## Which of the crystals of four elements comes closest to a target volume per atom?

Calculations with PBEsol in VASP 6.6.1, one candidate at a time, are used to find which of 13 crystals of four elements has a volume per atom of 18.91 Å³, within 0.60 Å³. To guide the search, we use the mean atomic mass of each candidate, which is already available:

```
candidate	structure	mean atomic mass (u)
TiTaV2O8	Pm	38.2
ZrHf2TiSi4	Pmmm	76.1
CdCuGeO4	Pmc2_1	44.7
GeAs2Te2S2	Cm	77.4
LaYRu6Si4	P6/mmm	78.9
Co2Ni3RuSi3	Amm2	53.3
AlGaIn3As5	R3m	81.6
CaZrPd2Pb	Cmmm	110.3
In2W2BC	Amm2	103.4
NaLiIr2O6	R3	51.0
TaAl2WN4	P3m1	59.3
GaAsP2Se6	P2_1	68.0
NbMoSiC	P3m1	57.2
```

Earlier calculations on crystals of four elements show that the volume per atom mostly increases with the mean atomic mass. This rule, which we apply only to crystals of four elements, guides the choice.

We start with NaLiIr2O6. The calculation gives 10.34 Å³. Since the value is too low, we look for a higher mean atomic mass. AlGaIn3As5, at 81.6 u, gives 26.01 Å³. From a straight line through the last two results we estimate a mean atomic mass of 67.7 u. The nearest candidate left is GaAsP2Se6, with 68.0 u, giving 23.74 Å³. The result is above the target. The next candidate should have a lower mean atomic mass, so we take Co2Ni3RuSi3 (53.3 u) and obtain 11.17 Å³. A straight line through the last two results puts the target at a mean atomic mass of about 62.4 u. Of the remaining crystals, TaAl2WN4 comes nearest (59.3 u), and it gives 11.39 Å³. After five runs, the search ends without finding the crystal. The rule we followed and the values already computed point to a mean atomic mass somewhere between 59.3 u and 68.0 u. None of the remaining candidates lies in that window. Of all the results, that of GaAsP2Se6 came closest, at 23.74 Å³.